Calculations with UPET at the PET-OMAD-S+D3(BJ) level were carried out candidate by candidate to find which of 11 point defects in crystals that contain antimony has a defect formation energy of 1.62 eV within 0.05 eV. From earlier calculations, the outward shift of the neighbours is available for all candidates. These values are listed below.

```
candidate	crystal structure	defect	mean outward shift of neighbours (Å)
Sb2Te2Se	R-3m	Se-on-Sb antisite, +2% biaxial strain in the (0001) plane, cell of 35 atoms	-0.02
Sb2As2Te3Se3	R3m	Sb vacancy (site 1 of 2), cell of 29 atoms	-0.15
InAlSb2	I-42d	In-on-Sb antisite, cell of 32 atoms	-0.03
SnBiSbTe4	–	Te vacancy (next to 3 Sb and 3 Sn), sheet, cell of 27 atoms	-0.27
Al3Ga2Sb5	R3m	Ga-on-Al antisite (site 1 of 3), cell of 30 atoms	-0.01
GaIn3Sb4	Amm2	Ga vacancy, cell of 31 atoms	-0.44
InSbTe2Se	–	Te vacancy (next to 3 Sb), sheet, cell of 34 atoms	-0.07
BiSb3Te5Se	–	Sb vacancy (site 3 of 3), sheet, cell of 19 atoms	-0.49
BiSbTe2Se	R3m	Sb-on-Se antisite, cell of 35 atoms	-0.01
GaB3SbAs3	Pmm2	B-on-As antisite (site 2 of 3), cell of 32 atoms	-0.31
BiSb3Te4S2	R3m	Te vacancy (site 3 of 4), cell of 29 atoms	-0.20
```

The choice among the candidates is guided by earlier results for point defects in crystals that contain antimony, in which a larger outward shift of the neighbours mostly came with a lower defect formation energy.

Calculated first, the Se-on-Sb antisite in Sb2Te2Se has a defect formation energy of 0.94 eV. The value lies below the target, and the next candidate, the Te vacancy in BiSb3Te4S2, has a smaller outward shift of the neighbours of −0.20 Å. It yields 1.65 eV. As this value agrees with 1.62 eV within the tolerance, this is the crystal sought, and the search ends here.